We want the biaxial strain in the (100) plane at which CeVO4 (I4_1/amd) has a mean nearest-neighbour distance of 1.8360 Å, give or take 0.0007 Å. I used PBE in VASP to find it. The runs are limited to -1.6, -0.8, 0, +0.8 and +1.6 %.

The first run, at 0 %, gives 1.8489 Å.

The current value is too high. The relevant fact here is that stretching a crystal usually moves its atoms apart. Following it, the next setting is -1.6 %. That run gives 1.8355 Å.

That is within the tolerance, so the search stops here.

For exactly 1.8360 Å, interpolation between the runs gives about -1.540 %.